# The biaxial strain in the (001) plane at which Na3SbSe4 (I-43m) reaches a target minimum direct gap

I looked for the biaxial strain in the (001) plane at which the minimum direct gap of Na3SbSe4 (I-43m) reaches 1.80 eV, within 0.01 eV, by calculating it with HSE06 in the unnamed plane-wave code. The crystal structures had been relaxed with PBE before these calculations. Only -2.4, -1.2, 0, +1.2 and +2.4 % can be used as settings.

Starting at 0 %, I obtain 1.86 eV. The first result exceeds the target. To find out which way to go, I made a second run at -2.4 % and obtained 1.75 eV. A straight line through the last two runs reaches the target at about -1.3 %. The nearest available setting is -1.2 %, which gives 1.80 eV. That is close enough to the target of 1.80 eV, and no further runs were needed.